At which pressure does the volume per atom of Ag2O (Pn-3m) come to 16.07 Å³, within 0.09 Å³? This is determined by calculations with r2SCAN in VASP. Only 0, 3, 6 and 12 GPa are available as settings for the runs.

A first run at 0 GPa gives a value of 17.91 Å³. The result so far is too high, and pressure lowers the volume per atom. On that basis the search continues with 6 GPa, which returns 16.84 Å³. A straight line through the two latest points meets the target near 10.3 GPa, so 12 GPa is chosen. Result: 16.06 Å³. That meets the target of 16.07 Å³ within the set tolerance, so no further runs are needed.